The biaxial strain in the (010) plane that gives NbSb2 (C2/m) a chosen in-plane stress

At what biaxial strain in the (010) plane does the in-plane stress of NbSb2 (C2/m) come to 3.5 GPa, within a tolerance of 0.4 GPa? Calculations with r2SCAN in VASP 6.6.1 are used to find out. Calculations for this entry are available only at -1.6, -0.8, +0.8 and +1.6 %.

At +0.8 %, the starting point, the calculation yields 1.7 GPa. Given that more stretching needs more tensile stress, a result that is too low calls for a move toward +1.6 %. The run there gives 3.3 GPa. This meets the target of 3.5 GPa within the tolerance, and the search is complete.